Search for a prescribed minimum direct gap among crystals of space group I4_1/amd

This search identifies, among 13 crystals of space group I4_1/amd, a crystal whose minimum direct gap equals 1.88 eV within 0.20 eV, calculating one candidate at a time (HSE06, VASP 6.6.1). The underlying crystal structures were obtained by relaxation with PBE.

Each candidate's mean atomic mass is available beforehand:

```
candidate  mean atomic mass (u)
ZrSnO4                     45.7
CsReSe4                   105.8
NaLuO2                     57.5
LaVO4                      42.3
NaBiS2                     74.0
ZrSiO4                     30.6
CsReO4                     63.9
SiO2                       20.0
ZrO2                       41.1
GeO2                       34.9
HfO2                       70.2
BiVO4                      54.0
CsReS4                     74.6
```

Guided by earlier results, in which crystals of space group I4_1/amd with a higher mean atomic mass mostly show a smaller minimum direct gap, the search proceeds accordingly. For ZrO2, the first candidate, the minimum direct gap is 5.75 eV. This is too high, so a crystal with a higher mean atomic mass follows: CsReS4 (74.6 u), giving 1.89 eV. The search stops here: this is the crystal sought.